Goal: find the strain along [010] under uniaxial stress at which GaAlN2 (Pmc2_1) has a mean nearest-neighbour distance of 1.896 Å, within 0.001 Å. We use PBEsol calculations in SIESTA. The data set covers -3, -2, -1 and 0 % and no other settings.

The search begins at 0 %, with a result of 1.910 Å. Because stretching a crystal usually moves its atoms apart, a value that is too high calls for a move to −2 %. The run with −2 % gives 1.900 Å. By a straight line through the last two points, the target lies at about −2.8 %. Nearest setting: −3 %. Result: 1.896 Å. This is within the tolerance. The search ends here.